For ZrHfGe2O8 (I-4), the question is which biaxial strain in the (100) plane gives a band gap of 3.95 eV within 0.01 eV. It is answered with PBEsol calculations, run in the unnamed plane-wave code. Runs are possible at 0, +0.75, +1.5 and +2.25 %, and not at any setting in between.

The search starts at +2.25 %, with a result of 3.78 eV. The first run used a setting at one end of the available range, and its result was too low. Only settings on one side of it remain, so the next run uses +0.75 %, which gives 3.95 eV. The target, 3.95 eV, is reached within the tolerance, so the search ends.